The aim is to find, among 8 crystals that contain aluminium, a crystal whose density is 1.555 g/cm³ to within 0.100 g/cm³. The density was computed with vdW-DF-cx in SIESTA 5.4.2, one candidate at a time. The mean atomic mass of every candidate is known in advance and is listed below.

```
candidate     structure  mean atomic mass (u)
AlCuAsCl            R3m                  50.2
Al3CoNiIr          P3m1                  65.1
AlGa2Sb3         C222_1                  88.6
AlPN2             P-6m2                  21.5
AlGa2Sb3           Imm2                  88.6
AlIn2N3           I-4m2                  49.8
AlAuPCl             R3m                  72.6
LiMgAl     half-Heusler                  19.4
```

The choice is guided by earlier results for crystals that contain aluminium: those with a higher mean atomic mass mostly also have a higher density.

The first candidate is AlGa2Sb3 (Imm2), whose density comes out as 4.959 g/cm³. Since the result is too high, we moved to a lower mean atomic mass and calculated AlIn2N3 (49.8 u), obtaining 5.927 g/cm³. The rule of thumb fails for AlIn2N3, whose result lies further from the target. The mean atomic mass alone does not determine the outcome, so we proceed with further candidates. Since the result is too high, we moved to a lower mean atomic mass and calculated LiMgAl (19.4 u), obtaining 1.493 g/cm³. With this result, the crystal is identified after three runs.